**Searching tellurium-doped crystals that contain oxygen for a target maximum gap near the Fermi level**

We search 11 tellurium-doped crystals that contain oxygen for one with a maximum gap near the Fermi level of 1.028 eV, within 0.050 eV. Each candidate is calculated in turn with r2SCAN in the unnamed code. Earlier calculations give the change in volume per atom for every candidate, as listed here.

| candidate | crystal structure | defect | change in volume (%) |
|---|---|---|---|
| HfO2 | P4_2/nmc | Te-doped, cell of 48 atoms | 0.788 |
| BiFeO3 | R3c | Te-doped, cell of 40 atoms | 3.464 |
| In2Ge2O7 | Fd-3m | Te-doped, cell of 44 atoms | 6.601 |
| In2O3 | R-3c | Te-doped, cell of 40 atoms | 1.694 |
| SnO2 | Pa-3 | Te-doped, cell of 24 atoms | 2.347 |
| NiO | R-3m | Te-doped, cell of 28 atoms | 5.638 |
| GeO2 | rutile | Te-doped, cell of 24 atoms | 6.963 |
| MgO2 | Pa-3 | Te-doped, cell of 48 atoms | 3.479 |
| Ta2O5 | C2/c | Te-doped, cell of 28 atoms | 0.897 |
| SrTiO3 | I4/mcm | Te-doped, cell of 40 atoms | 3.005 |
| WO3 | P4/ncc | Te-doped, cell of 32 atoms | −1.438 |

For tellurium-doped crystals that contain oxygen, earlier results suggest that as the change in volume per atom rises, the maximum gap near the Fermi level tends to fall. That helps in choosing which candidate to try.

First we calculate Te-doped MgO2 and obtain 0.690 eV. The result is below the target. Next is Te-doped SnO2, with a smaller change in volume per atom of 2.347 %, which gives 1.899 eV. A straight line through the last two points reaches the target at a change in volume per atom near 3.163 %. The best match left is Te-doped SrTiO3, with a change in volume per atom of 3.005 %, which gives 1.093 eV. A linear estimate from the last two results places the target near a change in volume per atom of 3.058 %. The closest remaining candidate is Te-doped BiFeO3, with 3.464 %. It gives 1.011 eV. This crystal is the one we were looking for.